Target: a formation energy of −1.729 eV/atom (tolerance 0.080 eV/atom) among 15 crystals that contain tin. I run MACE-MPA-0 in MACE on one candidate after another. Earlier calculations give the following mean nearest-neighbour distance for the candidates:

| candidate | mean nearest-neighbour distance (Å) |
|---|---|
| Li2SnPb (P4/mmm) | 3.0502 |
| La2SnPbO6 (P4/mmm) | 2.2588 |
| SnPbO3 (P4mm) | 2.1606 |
| YSn2 (cubic Laves) | 3.2622 |
| MgSnSeC (Amm2) | 2.2851 |
| GeSnO4 (Imm2) | 1.9514 |
| NiCu3Ag2Sn2 (Pm) | 2.6933 |
| ZnCdSn2Sb4 (I-4) | 2.7410 |
| MgSnAs2 (Ima2) | 2.5900 |
| ZnSnO3 (Pnma) | 2.0446 |
| Li2ZnSnS4 (I-42m) | 2.4028 |
| AuSn2 (fluorite) | 2.9458 |
| SiGeSn2 (Pmm2) | 2.5547 |
| SrSn2PbO6 (Fm-3m) | 2.2262 |
| Mn3Au3Sn2 (Amm2) | 2.7985 |

For crystals that contain tin, earlier results suggest that the formation energy is mostly higher where the mean nearest-neighbour distance is larger. I pick candidates on that basis.

First candidate: MgSnAs2. Its formation energy comes out as 0.117 eV/atom. The result is too high. Next is GeSnO4, with a mean nearest-neighbour distance of 1.9514 Å, which is smaller. It gives −1.761 eV/atom. This is the crystal sought. Search finished after two runs.